For Ba2NbFeO6 (Amm2), the biaxial strain in the (001) plane is sought at which the maximum atomic spin moment comes to 3.573 μB, within 0.005 μB. Each run is a calculation with PBE in VASP. The set of settings at which calculations were possible is limited to -1.6, -0.8, 0, +0.8 and +1.6 %.

At 0 %, the initial run yields 3.552 μB. As the value is too low and the direction of change is not yet known, a further calculation is performed at +0.8 %. It gives 3.576 μB. The target is thus reached within the tolerance, and the search ends here. An interpolation between the runs places the exact value of 3.573 μB at approximately +0.700 %.